Question: which of 14 crystals of three elements has an effective electron mass of 0.38 mₑ, within 0.02 mₑ? The effective electron mass is calculated for one candidate at a time with PBE in CP2K 2026.2. The structures used here were first relaxed with PBEsol.

Known band gap per candidate, taken from previous calculations:

| candidate | structure | band gap (eV) |
|---|---|---|
| Bi2SO2 | I4/mmm | 0.8 |
| Sc4GaN5 | R-3m | 0.4 |
| PbPN3 | Amm2 | 0.5 |
| SrBi2O6 | P-31m | 1.4 |
| Au8SO3 | P-42m | 0.4 |
| PtSnS4 | Imma | 0.8 |
| HfSi2N4 | P2_1/m | 2.2 |
| LaAlO3 | R-3c | 4.0 |
| Li5AsO | F-43m | 0.4 |
| SnSiO4 | P321 | 2.3 |
| Si8GeSn3 | P1 | 0.4 |
| BPO4 | I-4 | 7.4 |
| MgZn6O7 | C2/m | 1.2 |
| Li2PbO3 | Cmc2_1 | 1.3 |

The choice of candidate relies on earlier results for crystals of three elements, in which a larger band gap mostly came with a larger effective electron mass. For Bi2SO2, calculated first, the result is 0.19 mₑ. Since the value is below the target, SnSiO4 follows, with its larger band gap of 2.3 eV. It gives 0.50 mₑ. From a linear estimate the target lies at a band gap of about 1.7 eV. SrBi2O6, with 1.4 eV, comes nearest of those left and gives 0.37 mₑ. The target was 0.38 mₑ, and this crystal meets it. Search stopped after three runs.